On the biaxial strain in the (11-20) plane required for a chosen density in CoRh (R-3m)

At which biaxial strain in the (11-20) plane does the density of CoRh (R-3m) come to 11.497 g/cm³, within 0.020 g/cm³? This question is addressed by PBEsol calculations performed with VASP. Runs are available exclusively at -3, -2, -1 and 0 %, and no intermediate settings were examined.

The first calculation, at -2 %, gives 11.358 g/cm³.

The present value is too low. Because stretching a crystal usually lowers its density, the appropriate next setting is -3 %, and this yields 11.500 g/cm³.

Agreement with 11.497 g/cm³ is thus achieved within the tolerance, concluding the search after two runs.